The aim is the biaxial strain in the (100) plane giving ScNbGe2 (Pmn2_1) a density of 6.66 g/cm³, within 0.01 g/cm³, found by MACE-MPA-0 calculations in MACE. The runs are restricted to -0.75, 0, +0.75 and +1.5 %.

The first run, at 0 %, gives 6.63 g/cm³.

It is known that stretching a crystal usually lowers its density. As the value obtained so far is too low, −0.75 % is chosen next and yields 6.68 g/cm³.

Neither −0.75 % nor 0 %, adjacent among the available settings, gives a result within the tolerance of the target value, although the target of 6.66 g/cm³ lies between them. The best available is −0.75 %, at 6.68 g/cm³. The straight line joining the two results meets the target at about −0.45 %.